Which of the crystals that contain molybdenum comes closest to the wanted net spin moment per atom

This search runs through 8 crystals that contain molybdenum to find a net spin moment per atom of 0.680 μB, allowing 0.020 μB. Calculations with HSE06 in the unnamed plane-wave code are done for one crystal at a time. The mean nearest-neighbour distance of each candidate is known from earlier calculations and is listed below.

| candidate | mean nearest-neighbour distance (Å) |
|---|---|
| La2MoO2 (I4/mmm) | 2.6456 |
| MoSnO4 (I4_1md) | 2.0126 |
| NiMoO4 (Cmcm) | 1.7975 |
| MoO2 (fluorite) | 2.1199 |
| MoP2 (Pa-3) | 2.2866 |
| MoO2 (P4_2/mnm) | 1.9791 |
| CoMo (CsCl type) | 2.5979 |
| InMoO4 (Cmmm) | 1.9674 |

In earlier results for crystals that contain molybdenum, the mean nearest-neighbour distance and the net spin moment per atom mostly rise together: a larger mean nearest-neighbour distance comes with a larger net spin moment per atom. The search uses this.

La2MoO2 is calculated first and gives a net spin moment per atom of 0.916 μB.

Since the value is too high, the search moves to a smaller mean nearest-neighbour distance. CoMo, with 2.5979 Å, gives 1.250 μB.

The rule of thumb fails for CoMo, whose result moved away from the target. The mean nearest-neighbour distance is therefore only a partial guide, and the search continues. A value above the target calls for a smaller mean nearest-neighbour distance. The choice is MoO2 (fluorite), whose mean nearest-neighbour distance is 2.1199 Å, and its result is 0.667 μB.

This crystal is the one sought, and the search ends.